Question: at which thickness of a film with (110) faces does the mean nearest-neighbour distance of Cs2SnCl6 (Fm-3m) reach 2.708 Å, within 0.002 Å? We answer it with calculations using PET-MAD-S 1.6 in UPET 0.3.1. The available settings are 3.7, 7.3, 11 and 14.6 Å. There are no runs at any other setting.

At 14.6 Å, the result is 2.711 Å. We started at one end of the settings and landed too high. So the search continues on the only side left, with 7.3 Å, giving 2.694 Å. Since the target lies between the values at 7.3 Å and 14.6 Å, we pick 11 Å from that range. Result: 2.707 Å. That is close enough to 2.708 Å, within the tolerance, so the search ends after three runs.